This search aimed to find the biaxial strain in the (001) plane that brings the band gap of Hf2GeSnO8 (Immm) to 2.20 eV, within 0.02 eV. All runs used PBE in VASP. Calculations could be set up at -2.4, -1.6, -0.8 and 0 % and at no other settings.

We started at 0 %, which gave 1.87 eV.

After the first run at the end of the range gave too low a value, the only settings left were on one side of it. We ran -0.8 % next. The result was 2.00 eV.

From a linear estimate through the last two runs, the target lay at about -2.03 %. We ran the nearest available setting, -2.4 %, and got 2.25 eV.

The results at -2.4 % and -0.8 % bracketed the target. A run at -1.6 %, in between, gave 2.13 eV.

Neither -2.4 % nor -1.6 % gave a result within the tolerance, although 2.20 eV lay between their results and no setting exists between them. The nearer one was -2.4 %, at 2.25 eV. Interpolating linearly gave roughly -2.07 % for the target.